## Solving for the pressure at which CsKMgSe2 (P-4m2) reaches a target lattice parameter a

Task: find the pressure that brings the lattice parameter a of CsKMgSe2 (P-4m2) to 4.833 Å. The result may deviate by 0.010 Å. We compute with PBEsol in GPAW 26.7.0. The search is limited to the settings 0, 1.5, 3 and 4.5 GPa.

The first run is at 4.5 GPa. It gives 4.614 Å. The value so far is too low. We know that pressure usually shortens the lattice parameters. The next setting is therefore 3 GPa. It gives 4.675 Å.

A linear estimate puts the target at about -0.9 GPa. The closest setting we can use is 0 GPa. This yields 4.839 Å. This is within the tolerance. The search ends.

Each run described above appears once in the next table. The rows follow the order of the calculations.

```
pressure (GPa)  a (Å)
4.5             4.614
3               4.675
0               4.839
```